We searched 12 crystals of space group P3m1 for a maximum zone-centre phonon frequency without LO shift of 304.1 cm⁻¹ within 30.0 cm⁻¹, calculating one candidate at a time with SevenNet-0 in SevenNet.

The known mean atomic mass of each candidate:

```
candidate   mean atomic mass (u)
Zn2HgTe2Se                 110.9
Hg4TeSe3                   145.9
InBN2                       38.4
Mg2Zn2SeS3                  44.3
MgCd5Se3S3                  76.6
Al3CuAg                     50.5
AlGa3In2N6                  45.8
GeSnCO                      54.8
In2PN                       68.7
RbTlSnF6                    58.1
CoNiCu                      60.4
Si4GeSnC4                   35.2
```

Following earlier results for crystals of space group P3m1, in which a higher mean atomic mass mostly came with a lower maximum zone-centre phonon frequency without LO shift, the choice is made accordingly. For In2PN, the first candidate, the result is 407.9 cm⁻¹. Too high. Next is MgCd5Se3S3, with the higher mean atomic mass of 76.6 u, giving 318.4 cm⁻¹. The target, 304.1 cm⁻¹, is met within tolerance, so the search ends with this crystal after two runs.